Finding a crystal with a set transverse speed of sound among crystals of space group P31m

Which of 13 crystals of space group P31m has a transverse speed of sound of 1.507 km/s, within 0.100 km/s? To answer this, the transverse speed of sound was calculated one candidate at a time using PET-OMAD-S in UPET. The mean atomic mass of every candidate is already known and is listed in the table below.

```
candidate,mean atomic mass (u)
Al6PN5,21.91
Al2In3BN6,41.11
LiAl3Ag2Te6,89.10
Cd6Se5S,91.78
In6PN5,65.83
Y2Sc3Al3InN9,35.25
Cd3Hg3TeSe2S3,110.06
In6Sb3As2P,102.92
AlGa2In3As6,80.03
AlGa2Ag3S6,56.87
Ga6PN5,43.28
Zn3Hg3TeSe2S3,98.30
Sr3Zn6SbAs5,76.77
```

Among crystals of space group P31m, previous results suggest that when the mean atomic mass is higher, the transverse speed of sound is mostly lower, so this relation was used to select candidates. The search begins with Y2Sc3Al3InN9, for which the calculation gives 4.871 km/s. The result is too high, which points to a higher mean atomic mass. The next candidate is therefore Cd3Hg3TeSe2S3, with a mean atomic mass of 110.06 u, and it gives 1.440 km/s. This value is sufficiently close to the target, so this crystal is the one the search was aiming for.